Using Quantum ESPRESSO 7.5 at the LDA level, I search 14 crystals that contain nitrogen for a static permittivity of 32.21, with a tolerance of 2.00, calculating one candidate at a time.

I start from the band gap values of the candidates, known from earlier calculations and collected in the following table.

| candidate | structure | band gap (eV) |
|---|---|---|
| Al3GaIn2N6 | P3m1 | 1.823 |
| YScInN3 | Imm2 | 1.088 |
| HfBN2Cl | I-4m2 | 2.895 |
| YScGaN3 | P3m1 | 0.674 |
| Li3N | P6_3/mmc | 1.173 |
| MgBe2N2 | P-3m1 | 4.159 |
| AlB2N3 | P6_3mc | 3.584 |
| YScN2 | P3m1 | 1.172 |
| GaN | NiAs type | 1.183 |
| YScInN3 | P3m1 | 1.071 |
| Si2N2O | Cmc2_1 | 5.008 |
| SrCaBrN | P2/m | 1.808 |
| Sc2Al3GaN6 | P3m1 | 0.950 |
| P3N5 | Imm2 | 2.584 |

Earlier results for crystals that contain nitrogen show that those with a larger band gap mostly have a lower static permittivity. I use this trend to guide the choice of the next candidate. The first candidate is Al3GaIn2N6, for which I obtain 30.06. The value lies below the target, so I select SrCaBrN, with a smaller band gap of 1.808 eV. I find 16.63. The value for SrCaBrN runs against the expected trend, so I cannot rely on the band gap alone. Since the value is too low, the next candidate should have a smaller band gap. I take Sc2Al3GaN6 (0.950 eV), which yields 31.72. This crystal is the one sought, as its value is close enough to 32.21 to meet the tolerance.